Finding the strain along [001] under uniaxial stress that gives TiIr3O8 (Cmmm) the wanted uniaxial stress

The question for TiIr3O8 (Cmmm) is at which strain along [001] under uniaxial stress its uniaxial stress reaches -6.8 GPa, within 0.7 GPa. I am answering it with PBE calculations in CP2K. Runs are possible only at -2, -1, +1 and +2 %, so the answer has to come from these settings.

I started at -1 %, which gives -3.4 GPa.

The value so far was too high. Since more stretching needs more tensile stress, I moved to -2 %, on the side this points to, and obtained -6.7 GPa.

This is within the tolerance, so I stopped the search after two runs.